Aim of this series: pick out, from 10 crystals that contain oxygen, a crystal with a band gap of 2.92 eV within 0.20 eV, calculating one candidate at a time with MS2 in GPAW. Before these runs, the structures had been relaxed using PBEsol. The table gives the known mean atomic mass of every candidate.

```
candidate           mean atomic mass (u)
LiGaO2 (R3m)                        27.2
AlInO3 (R32)                        38.0
SnO2 (P4_2/nmc)                     50.2
SrO (rock salt)                     51.8
AlBO3 (R-3c)                        17.2
GeSnO4 (Cmmm)                       42.6
SiO2 (P3_221)                       20.0
Sr2TiTaO6 (Fm-3m)                   50.0
In2CO (P-6m2)                       64.4
Sr2TiSnO6 (P4/mmm)                  43.8
```

Previous results for crystals that contain oxygen had shown that the band gap was mostly smaller where the mean atomic mass was higher. This was used to pick candidates. The first crystal calculated was SnO2, with a result of 1.21 eV. The last result was below the target. Next was AlInO3, chosen for its lower mean atomic mass of 38.0 u, and it gave 2.80 eV. That matched the target of 2.92 eV within the tolerance, and the search among crystals stopped here.